Here we search 11 crystals of space group P4_322 for one whose volume per atom comes to 9.6 Å³ within 0.9 Å³. Calculations with PBE in VASP are run for one candidate at a time.

We do not need to calculate the mean atomic mass, because it is already known for all candidates, and the table lists it.

| candidate | mean atomic mass (u) |
|---|---|
| Be | 9.01 |
| InP | 72.90 |
| InAs | 94.87 |
| C | 12.01 |
| BN | 12.41 |
| BeS | 20.54 |
| Si | 28.09 |
| As | 74.92 |
| CdTe | 120.00 |
| Ge | 72.63 |
| SiGe | 50.36 |

Earlier results for crystals of space group P4_322 show that those with a higher mean atomic mass mostly have a larger volume per atom. We used this to guide our choice of candidates.

First we calculate CdTe, which gives 33.6 Å³. That is too high. The next candidate should have a lower mean atomic mass, so we choose BeS, with 20.54 u, and obtain 14.7 Å³. This is too high, so we next take a crystal with a lower mean atomic mass: Be, whose mean atomic mass is 9.01 u. It gives 9.9 Å³. This crystal is therefore the one we set out to find, with 9.6 Å³ as the target, and no further candidates needed checking.